Here the goal is a maximum zone-centre phonon frequency without LO shift of 177.50 cm⁻¹, to within 10.00 cm⁻¹, among 14 crystals of two elements. I did the calculations one by one with optB88-vdW in VASP. These are the candidates and their mean atomic mass, which I already had.

| candidate | structure | mean atomic mass (u) |
|---|---|---|
| NiMo | Pmma | 77.32 |
| SiSn | wurtzite | 73.40 |
| HfSe2 | CdI2 type | 112.14 |
| AlNi | CsCl type | 42.84 |
| AlFe | CsCl type | 41.41 |
| TaN | WC type | 97.48 |
| ZrRh | CsCl type | 97.07 |
| NbC | rock salt | 52.46 |
| NbMo2 | I4/mmm | 94.94 |
| WMo | CsCl type | 139.90 |
| LaB2 | P6/mmm | 53.51 |
| Mg2Si | antifluorite | 25.56 |
| Al3Co2 | P-3m1 | 39.76 |
| GeSn | zinc blende | 95.67 |

In earlier results for crystals of two elements, the ones with a higher mean atomic mass mostly had a lower maximum zone-centre phonon frequency without LO shift, which is what I used here. I started with GeSn, which gives 217.61 cm⁻¹. With the value too high, the next candidate is HfSe2, with a higher mean atomic mass (112.14 u). It yields 211.78 cm⁻¹. Since the value is too high, the next choice is WMo, whose mean atomic mass is higher at 139.90 u. The result is 171.64 cm⁻¹. This crystal is the one I was searching for.